**Finding a crystal with a set band gap among crystals that contain platinum**

The question was which of 12 crystals that contain platinum has a band gap of 2.28 eV, within 0.06 eV. We calculated the band gap for one candidate at a time with HSE06@PBE in GPAW. The structures used here had been relaxed beforehand with PBEsol.

Each candidate's mean atomic mass was available before the search:

<table>
<tr><th>candidate</th><th>structure</th><th>mean atomic mass (u)</th></tr>
<tr><td>CsRbPt3S4</td><td>Fmm2</td><td>103.5</td></tr>
<tr><td>Na2PtF6</td><td>P-3m1</td><td>39.4</td></tr>
<tr><td>RbKPtCl6</td><td>F-43m</td><td>59.1</td></tr>
<tr><td>ZrPtSi</td><td>half-Heusler</td><td>104.8</td></tr>
<tr><td>Cs2PtI4</td><td>P4/mmm</td><td>138.4</td></tr>
<tr><td>PtH4</td><td>I4_1md</td><td>39.8</td></tr>
<tr><td>Cs2PtC2</td><td>P-3m1</td><td>97.0</td></tr>
<tr><td>Rb2PtSe2</td><td>Immm</td><td>104.8</td></tr>
<tr><td>KPt2S3</td><td>R-3m</td><td>87.6</td></tr>
<tr><td>Cs2PtS2</td><td>Immm</td><td>105.0</td></tr>
<tr><td>K2PtCl6</td><td>Fm-3m</td><td>54.0</td></tr>
<tr><td>Cs2PtCl6</td><td>Fm-3m</td><td>74.8</td></tr>
</table>

We used a trend from earlier results for crystals that contain platinum: those with a higher mean atomic mass mostly have a smaller band gap.

A first calculation for Cs2PtCl6 gave 3.41 eV. The value was above the target. We moved to a higher mean atomic mass and took Cs2PtS2 (105.0 u), which gave 2.31 eV. So this was the crystal in question, found after two runs.